### Biaxial strain in the (001) plane as a means of adjusting the strain normal to the plane of CrNi2Mo (P4/mmm)

The aim was to find the biaxial strain in the (001) plane that brings the strain normal to the plane of CrNi2Mo (P4/mmm) to 2.335 %, within 0.200 %. The calculations used PET-MAD-S 1.6 in UPET. No setting other than -2.4, -1.2, +1.2 and +2.4 % is accessible to the calculations.

At -1.2 %, the first calculation gave 1.082 %.

So far the result is too low. It is known that a crystal that is stretched in a plane usually gets thinner across it. The search therefore moves to -2.4 %. There the value is 2.284 %. This meets the tolerance. In total, the search required two runs.